The aim is to find the biaxial strain in the (001) plane at which the volume per atom of Al3CuP2Se2 (P-4m2) equals 21.30 Å³, within a tolerance of 0.03 Å³. The calculations use PBEsol in SIESTA. The set of settings at which calculations were possible is limited to -1, 0, +1 and +2 %.

A first run is made at +1 %, giving 21.46 Å³.

The value obtained so far is too high. Since stretching a crystal usually gives it more volume, the next run uses -1 %, which gives 21.10 Å³.

A straight line through the last two results reaches the target at about +0.1 %. The nearest available setting is 0 %, which gives 21.29 Å³.

With this result inside the tolerance, the search is complete after three runs.